### In search of the right biaxial strain in the (0001) plane: the Fermi velocity of ThGa2 (P6/mmm)

At which biaxial strain in the (0001) plane does the Fermi velocity of ThGa2 (P6/mmm) come to 5.053 ×10⁵ m/s, within 0.020 ×10⁵ m/s? I tried to answer this with r2SCAN calculations in the unnamed code. The settings available to me were limited to -1.5, -0.75, 0 and +0.75 %.

The first calculation, at 0 %, comes out at 4.887 ×10⁵ m/s. The result is too low, and I do not yet know which way to turn. At −0.75 %, I get 5.056 ×10⁵ m/s. That result lies within the tolerance, so two runs were all it took. By interpolation between the runs, 5.053 ×10⁵ m/s itself lies at about −0.737 %.